**Search of crystals of three elements for a set value of effective electron mass**

Among 12 crystals of three elements, one with an effective electron mass of 0.256 mₑ is wanted, to within 0.020 mₑ. The effective electron mass is obtained for each candidate in turn with GLLB-SC, using GPAW 26.7.0. All crystal structures were relaxed beforehand with r2SCAN. The following table lists the minimum direct gap of the candidates, drawn from calculations carried out earlier.

| candidate | minimum direct gap (eV) |
|---|---|
| ZnCd3Te4 (Cm) | 1.4 |
| SiSn3O8 (P2/m) | 3.7 |
| Ge3Sn3N8 (C2) | 1.8 |
| K2SeBr6 (Fm-3m) | 3.3 |
| Na2Si2O5 (Ccc2) | 8.8 |
| Zn4TeSe3 (P-43m) | 1.9 |
| SnSiO4 (P2_1/c) | 4.5 |
| ScTaO4 (I-4m2) | 5.5 |
| Ga2HgS4 (Ama2) | 1.7 |
| SrCa2N2 (P-3m1) | 4.0 |
| Ge2PbTe3 (Immm) | 0.9 |
| KBrO3 (R3m) | 5.8 |

Earlier results for crystals of three elements show that those with a larger minimum direct gap mostly have a larger effective electron mass. This trend, which holds for crystals of three elements, guides the choice of candidates. For SnSiO4, the first candidate, the effective electron mass comes out at 0.354 mₑ. This is too high, so the next candidate has a smaller minimum direct gap: K2SeBr6, with 3.3 eV. It gives 0.404 mₑ. This goes against the rule of thumb: K2SeBr6 lies further from the target, showing that minimum direct gap is not the whole story. The search goes on. Since the result exceeds the target, Ga2HgS4 is chosen next for its smaller minimum direct gap of 1.7 eV. Its value is 0.243 mₑ. This is the crystal sought, as its value is close enough to 0.256 mₑ.